The aim was to find the biaxial strain in the (0001) plane at which the strain normal to the plane of WMo3Te6Se2 (P3m1) came to 0.55 %, within 0.10 %. The runs used r2SCAN+rVV10 in VASP 6.6.1. Only a fixed set of settings was available for the simulations: -2.4, -1.2, +1.2 and +2.4 %.

Starting at −2.4 %, the calculation returned 1.23 %. The value so far was too high. Since a crystal that is stretched in a plane usually gets thinner across it, the next run used +1.2 %, which gave −0.59 %. A linear estimate from the last two runs put the target near −1.1 %, so the run was made at −1.2 %, the closest setting available. It gave 0.61 %. The value was within the tolerance of the target, which ended the search after three runs.

The following table gathers the runs described so far, from first to last.

```json
[
  {"strain (%)": -2.4, "normal strain (%)": 1.23},
  {"strain (%)": 1.2, "normal strain (%)": -0.59},
  {"strain (%)": -1.2, "normal strain (%)": 0.61}
]
```